# Locating the biaxial strain in the (0001) plane that yields a desired longitudinal speed of sound for Al2AsP (P3m1)

Using Quantum ESPRESSO 7.5 with PBEsol, we search for the biaxial strain in the (0001) plane that brings the longitudinal speed of sound of Al2AsP (P3m1) to 6.405 km/s within 0.020 km/s. The accessible settings are restricted to 0, +1.2, +2.4 and +3.6 %.

The first run, at 0 %, gives 6.608 km/s. The first run used a setting at one end of the available range and gave a value above the target, so only settings on one side remain. The next run, at +1.2 %, gives 6.513 km/s. Drawing a straight line through the last two results points to about +2.6 %. The run at +2.4 %, closest to this, gives 6.407 km/s. This value falls inside the tolerance, which concludes the search.